Among 16 crystals of space group I4/mmm, one with a formation energy of -0.5006 eV/atom is sought. The tolerance is 0.0900 eV/atom. Calculations use PW91 in VASP 6.6.1 and cover one candidate per run. Input data: the mean nearest-neighbour distance of each candidate, from earlier calculations.

| candidate | mean nearest-neighbour distance (Å) |
|---|---|
| TiAl8Co4 | 2.501 |
| NbSi2 | 2.703 |
| CoNi2Ge6 | 2.473 |
| WMo2 | 2.749 |
| NbGa3 | 2.705 |
| Ru2W | 2.623 |
| SiGe2 | 2.734 |
| Si2Sn | 2.669 |
| Al6CoNi2 | 2.448 |
| TiTaMo10 | 2.737 |
| CoNi2Si6 | 2.329 |
| CoNi2Sn6 | 2.706 |
| Zr3Ti2N5 | 2.198 |
| LaRu2P2 | 2.523 |
| Ga3W | 2.717 |
| Hf3Ti2N5 | 2.194 |

Among crystals of space group I4/mmm, a larger mean nearest-neighbour distance mostly goes with a higher formation energy. Earlier results show this. The search uses it as a guide.

The first candidate is Zr3Ti2N5. Its formation energy comes out as -1.7346 eV/atom.

The result falls short. The search moves to a larger mean nearest-neighbour distance. The candidate is TiAl8Co4, at 2.501 Å. The result is -0.4812 eV/atom.

This crystal matches the target of -0.5006 eV/atom. The search is complete after two runs.